# Looking through crystals that contain oxygen for a suitable minimum direct gap

The question here is which of 13 crystals that contain oxygen has a minimum direct gap of 2.186 eV, within 0.200 eV. The minimum direct gap is calculated one candidate at a time with PBE+D3(BJ) in GPAW. The crystal structures used here had been relaxed beforehand with a different method, PBE. For every candidate, the mean atomic mass is already available, as shown below.

| candidate | structure | mean atomic mass (u) |
|---|---|---|
| NaMgBO3 | C2/c | 17.7 |
| Si2CO6 | C222 | 18.2 |
| ZnO | P4_2/mnm | 40.7 |
| NaNO3 | R-3c | 17.0 |
| Sn4BiSb3O14 | R-3m | 57.9 |
| Ge2N2O | Cmc2_1 | 37.9 |
| AlBiO4 | P3_121 | 50.0 |
| ZnCdSnO4 | Pmma | 51.5 |
| SiGeN2O | Cm | 28.9 |
| LiCdPO4 | I-4 | 30.6 |
| SiO2 | Fd-3m | 20.0 |
| LiInO2 | I4_1/amd | 38.4 |
| Mg2Zn3O5 | Imm2 | 32.5 |

For crystals that contain oxygen, previous calculations suggest that a higher mean atomic mass usually goes together with a smaller value of the minimum direct gap. The search made use of this trend. Starting with ZnCdSnO4, the minimum direct gap comes out as 0.504 eV. This is too low, so the next candidate has a lower mean atomic mass: LiInO2, with 38.4 u. It gives 2.368 eV. Since this lies within the tolerance, this crystal is the one being searched for.